Sought: a crystal among 13 crystals that contain boron with a band gap of 0.99 eV, to within 0.10 eV. Calculations use r2SCAN in VASP, one candidate after another. The calculations start from structures already relaxed with rev-vdW-DF2. Each candidate comes with a known mean atomic mass:

| candidate | mean atomic mass (u) |
|---|---|
| InB3N4 (Pmm2) | 25.41 |
| AlBSbP (R3m) | 47.63 |
| B2SbN (P3m1) | 39.35 |
| Al3B5P8 (Pmm2) | 23.92 |
| BSb (P-6m2) | 66.28 |
| B2AsN (P-6m2) | 27.64 |
| AlB4PN4 (Cm) | 15.72 |
| Ga3B3As2N4 (P3m1) | 37.29 |
| AlBSb2 (C2/m) | 70.33 |
| InBN2 (Amm2) | 38.41 |
| B2PN (Pmm2) | 16.65 |
| BN (P6_3/mmc) | 12.41 |
| InB2N3 (R-3c) | 29.74 |

For crystals that contain boron, earlier results show that the band gap is mostly smaller when the mean atomic mass is higher, so the next candidate is chosen with that in mind. AlBSb2 comes first. Its band gap is 0.00 eV. The value falls short, so the next candidate has a lower mean atomic mass: BSb (66.28 u), giving 0.15 eV. By a straight line through the last two results, the target lies at a mean atomic mass of roughly 43.60 u. Next is AlBSbP (47.63 u), with a result of 0.00 eV. With AlBSbP, the result moves away from the target despite its mean atomic mass. The rule of thumb is only a guide, and the search continues. Since the value is too low, Ga3B3As2N4 follows, with its lower mean atomic mass of 37.29 u. The result is 0.00 eV. That is too low, so a crystal with a lower mean atomic mass comes next: Al3B5P8, with 23.92 u. It gives 0.93 eV. Al3B5P8 meets the target with 0.93 eV, after five runs.